**Selection by formation energy within a set of crystals that contain ruthenium**

The goal is to find, among 17 crystals that contain ruthenium, a crystal with a formation energy of -1.6247 eV/atom. A deviation of 0.0700 eV/atom is accepted. The formation energy of each candidate is computed separately with SevenNet-l3i5 in SevenNet 0.13.0.

The mean nearest-neighbour distance of each candidate is known from earlier calculations. The values are listed below.

| candidate | mean nearest-neighbour distance (Å) |
|---|---|
| FeRuS4 (P2/m) | 2.227 |
| NbCo2Ru (P4/mmm) | 2.652 |
| TiCoRuSi6 (Imm2) | 2.381 |
| TiTaNb3Ru5 (Pm) | 2.640 |
| Ni5CuRu (P-6m2) | 2.490 |
| CoNiPtRu3 (P4mm) | 2.575 |
| Ni2Cu2Ru (C2/m) | 2.504 |
| TiRuCN (P4/mmm) | 2.135 |
| IrRu2 (Immm) | 2.700 |
| RuPbSO3 (Amm2) | 2.073 |
| Ru6GePb (P-6m2) | 2.698 |
| Sr2RuPbO6 (P4/mmm) | 2.185 |
| Al3RhRu2 (P-3m1) | 2.586 |
| Al6CoRu3 (P3m1) | 2.495 |
| Al4CuRu (R-3m) | 2.525 |
| CoNiRu2 (Cm) | 2.509 |
| CaRuO3 (P6_3/mmc) | 2.084 |

Among crystals that contain ruthenium, a larger mean nearest-neighbour distance mostly goes with a higher formation energy. The search uses this rule to choose the next candidate.

The first candidate is NbCo2Ru. Its formation energy comes out as -0.1470 eV/atom. Too high, so we move to a smaller mean nearest-neighbour distance. The candidate is CaRuO3, at 2.084 Å. The calculation yields -1.6720 eV/atom. This crystal fulfils the target of -1.6247 eV/atom. The search is complete.